### Minimum direct gap of Si9Ge (I-4) as a function of biaxial strain in the (001) plane

Aim: find the biaxial strain in the (001) plane at which Si9Ge (I-4) has a minimum direct gap of 0.90 eV, within 0.02 eV. Method: PBEsol, run in Quantum ESPRESSO 7.5. No setting other than -2.4, -1.6, -0.8 and 0 % can be run.

The first run, at 0 %, gives 1.13 eV. -0.8 % comes next and gives 1.01 eV. The opening run, made at the end of the range, came out too high, which left only one direction to search. Drawing a straight line through the last two results puts the target near -1.53 %. At -1.6 %, the nearest available, the value is 0.90 eV. That is within the tolerance, so the search ends here.